The target is a density of 4.58 g/cm³ for Ti (hcp), within 0.01 g/cm³. To find the biaxial strain in the (0001) plane that gives it, runs with PET-OMat-S in UPET 0.3.1 were made. Only the following settings are available for the runs: -1.5, 0, +1.5 and +3 %.

A first run at −1.5 % results in 4.70 g/cm³.

Because stretching a crystal usually lowers its density, a value that is too high calls for a move toward 0 %. The run there gives 4.59 g/cm³.

That is close enough to 4.58 g/cm³, so the search stops after two runs.